# Finding the biaxial strain in the (0001) plane that gave GaAgO2 (P6_3/mmc) a set volume per atom

Goal: a volume per atom of 12.4 Å³ (within 0.1 Å³) for GaAgO2 (P6_3/mmc), to be reached by adjusting the biaxial strain in the (0001) plane. All runs used PBE in Quantum ESPRESSO. Only the settings -3.6, -2.4, -1.2 and 0 % were available for runs.

Started at -3.6 %. Result: 11.7 Å³. Result too low. Because stretching a crystal usually gives it more volume, the search moved to -2.4 %, which returned 12.0 Å³. From a straight line through the last two points, the target lay at about -0.8 %. At -1.2 %, the nearest available setting, the result was 12.2 Å³. Fitting a straight line to the last two runs gave about 0.0 %. The closest setting on hand, 0 %, was run next and gave 12.4 Å³. That met the target within the tolerance. The search was closed after four runs.